At which share of Al replaced by Y does the volume per atom of AlCuO2 (R-3m) reach 11.5 Å³, within 0.3 Å³? Calculations with r2SCAN in VASP answer the question. Calculations are available only at 0, 33.3, 66.7 and 100 %.

At 100 %, the first calculation gives 15.3 Å³. The search began at the end of the range of settings, where the result came out too high. This leaves settings on one side only. With 33.3 % the calculation gives 11.5 Å³. That is close enough to the target of 11.5 Å³, and the search stops here.